In this exercise, the biaxial strain in the (100) plane is varied until the minimum direct gap of ZrTiO4 (Cmmm) equals 2.269 eV within 0.006 eV. The values are calculated with PBE using VASP. Runs may be carried out at -2.4, -1.6, -0.8 and 0 %, and at no other settings.

At 0 %, the initial run gives 2.193 eV. The first run was placed at one end of the range of settings, and its result came out too low. Only settings on one side are left to try, so the search moves to −1.6 %, which gives 2.272 eV. This value is close enough to 2.269 eV, and the search is complete after two runs.